## Search over strain along [010] under uniaxial stress for a set net spin moment per atom of Co2RhIr (Cm)

The question is which strain along [010] under uniaxial stress brings the net spin moment per atom of Co2RhIr (Cm) to 0.517 μB, within 0.005 μB. Calculations with optB86b-vdW in VASP 6.6.1 answer it. The structures were relaxed beforehand with PBEsol. Runs are possible only at -2, -1, 0, +1 and +2 %.

The first run, at 0 %, gives 0.546 μB. Too high. A probe at -2 % is needed to find the direction. It yields 0.495 μB.

A straight line through the last two runs reaches the target near -1.1 %. The nearest available setting is -1 %. It gives 0.519 μB. This is within the tolerance. The search ends.